At which strain along [001] under uniaxial stress does the density of SrSe (rock salt) reach 4.67 g/cm³, within 0.01 g/cm³? Calculations with PBE+D3(BJ) in ABINIT are used to answer this question. Calculations are available only at the following settings: -2.4, -1.2, 0, +1.2 and +2.4 %.

At +1.2 %, the starting point, the calculation returns 4.59 g/cm³. It is well established that stretching a crystal usually lowers its density. As the current result was too low, the setting -1.2 % was the sensible next choice, and it returned 4.67 g/cm³. This meets the target within the tolerance, and two runs were needed in all.